Calculations with PET-OMAD-S in UPET 0.3.1 were used to find the strain along [0001] under uniaxial stress that brought the volume per atom of ReB2 (P6_3/mmc) to 8.946 Å³, within 0.005 Å³. Runs were possible only at -1, -0.5, 0, +0.5 and +1 %.

The first run, at 0 %, gave 8.969 Å³. Result too high. Because stretching a crystal usually gives it more volume, the search moved to -1 %, which returned 8.921 Å³.

From a straight line through the last two points, the target lay at about -0.48 %. At -0.5 %, the nearest available setting, the result was 8.945 Å³. The result lay within the tolerance, so the search stopped there.